At what biaxial strain in the (110) plane does AlAs (zinc blende) reach a phonon-limited hole mobility at 300 K normal to the strained plane of 112.0 cm²/(V s), within 0.1 cm²/(V s)? Calculations with PBEsol in Quantum ESPRESSO 7.5 can answer that, as follows. The mobility also draws on other calculations: HSE06 bands from VASP, and GGA electron–phonon couplings from Quantum ESPRESSO. The set of settings is fixed at -2.4, -1.6, -0.8 and 0 %, and runs outside that set are not possible.

Starting at 0 %, the calculation gives 189.4 cm²/(V s).

The first run used a setting at one end of the range, and its value came out too high. That leaves only the settings on one side, so the next run uses -1.6 %. It gives 112.0 cm²/(V s).

That falls within the tolerance around the target, which ends the search.